I want the strain along [001] under uniaxial stress that brings the minimum direct gap of PbTe (rock salt) to 1.064 eV, within 0.005 eV, and I find it through HSE06 calculations in PySCF 2.15.1. The geometries come from a prior relaxation carried out with PBEsol. In this workflow I am limited to the settings -2.4, -1.2, 0, +1.2 and +2.4 %.

The run at 0 % comes first and gives 1.095 eV. This is too high. To learn which way to move, I run a second point at −1.2 %, which gives 1.061 eV. With that, the target is met and no further runs are needed.